MACE-MPA-0 calculations with MACE 0.3.16 locate the biaxial strain in the (11-20) plane giving ZrFe6Ge6 (P6/mmm) a density of 8.22 g/cm³ (tolerance 0.03 g/cm³). The accessible settings are restricted to -2.4, -1.2, 0, +1.2 and +2.4 %.

At 0 %, the result is 7.95 g/cm³. The current value is too low, and stretching a crystal usually lowers its density. The search therefore moves to -2.4 %, with 8.21 g/cm³. This meets the target of 8.22 g/cm³ within tolerance, ending the search after two runs.